### Which of the films that contain calcium reaches the target electron affinity

We ask which of 9 films that contain calcium has an electron affinity of 2.1 eV, within 0.1 eV, and calculate the electron affinity one candidate at a time with HSE06 in Quantum ESPRESSO. We take the crystal structures as relaxed with r2SCAN and do not relax them again.

The following table collects the band gap of the candidates, taken from earlier calculations.

```
candidate,crystal structure,film,band gap (eV)
Ca3Cl2F4(111),–,"9 Å, Cl at the surface",6.9
CaSO4(001),Cmcm,10.5 Å,7.2
CaMoO4(001),I4_1/a,5.7 Å,5.1
CaBr2(001),rutile,4.4 Å,5.9
CaC2(010),C2/c,8.2 Å,3.4
CaZn2P2(11-20),P-3m1,6.0 Å,1.4
CaF2(111),–,"9 Å, F at the surface",8.6
CaCl2(001),Pnnm,4.1 Å,6.8
Ca3Br2F4(111),–,"9 Å, Br at the surface",5.4
```

Earlier results for films that contain calcium show that those with a larger band gap mostly have a smaller electron affinity. This guides the choice of candidates. The search starts with CaSO4(001) and yields 1.1 eV. The value falls short, so we move to CaMoO4(001), with a smaller band gap of 5.1 eV. It returns 3.3 eV. A linear estimate from the last two results suggests a band gap of about 6.2 eV. Among those left, CaBr2(001) is closest with 5.9 eV. Its result is 2.3 eV. Since the value lies above the target, we choose a larger band gap and calculate CaCl2(001) (6.8 eV), which gives 2.1 eV. This crystal meets 2.1 eV, and the search concludes.